In this exercise I search 8 crystals of two elements for an elastic constant C12 of 139.33 GPa, within 4.00 GPa, calculating one candidate at a time with PET-OMat-S in UPET.

The table below lists the mean nearest-neighbour distance of each candidate, taken from earlier calculations.

```
candidate           mean nearest-neighbour distance (Å)
Cu7Rh (P-6m2)                                     2.390
Li3Mn (P4/mmm)                                    2.799
TiW2 (I4/mmm)                                     2.725
GdTl3 (Cu3Au type)                                3.405
Co2Rh (CdI2 type)                                 2.502
Ni2Pd (I4/mmm)                                    2.510
AlFe3 (Fm-3m)                                     2.480
Zn3In2 (R-3m)                                     2.733
```

I choose the candidates using a trend from earlier results: among crystals of two elements, the elastic constant C12 is mostly lower where the mean nearest-neighbour distance is larger. I begin the search with Zn3In2 and obtain 36.34 GPa. Too low. The next candidate should have a smaller mean nearest-neighbour distance, so I pick Cu7Rh (2.390 Å), which gives 137.64 GPa. It matches the target of 139.33 GPa within the tolerance, so this is the crystal I was looking for.